Finding a crystal with a set ionisation energy among films with (110) faces that contain chlorine

I searched 13 films with (110) faces that contain chlorine for one with an ionisation energy of 6.732 eV, allowing 0.070 eV either way. The ionisation energy of each candidate came from a separate PBE calculation in GPAW 26.7.0. Earlier calculations give the mean nearest-neighbour distance for every candidate, listed here:

| candidate | crystal structure | film | mean nearest-neighbour distance (Å) |
|---|---|---|---|
| NaAgCl2(110) | – | 8 Å, Ag at the surface | 2.68 |
| LiCl(110) | rock salt | 14.3 Å | 2.46 |
| KNa2Cl3(110) | – | 8 Å, Na at the surface | 3.09 |
| Cs2PbCl6(110) | Fm-3m | 7.7 Å | 2.80 |
| NaLiCl2(110) | – | 8 Å, Li at the surface | 2.53 |
| KNaCl2(110) | – | 9 Å, Na at the surface | 2.87 |
| NaCl(110) | rock salt | 10.0 Å | 2.77 |
| Li5I3Cl2(110) | – | 11 Å, Cl at the surface | 2.67 |
| CaCl2(110) | fluorite | 9.4 Å | 2.76 |
| Na2ClF(110) | P4/mmm | 5.3 Å | 2.44 |
| Li2BrCl(110) | P4/mmm | 16.0 Å | 2.58 |
| K6BrCl5(110) | P2/m | 7.9 Å | 2.96 |
| KCl(110) | – | 8 Å, K at the surface | 3.28 |

For films with (110) faces that contain chlorine, earlier results suggest a trend: the mean nearest-neighbour distance and the ionisation energy tend to move in opposite directions, so those with a larger mean nearest-neighbour distance mostly have a lower ionisation energy. This guides which one to pick.

The search begins with K6BrCl5(110). Its ionisation energy is 5.303 eV. That is too low, so the next candidate should have a smaller mean nearest-neighbour distance: LiCl(110), with a mean nearest-neighbour distance of 2.46 Å. It gives 6.760 eV. This is close enough to the target of 6.732 eV, so the search ends here, after two runs.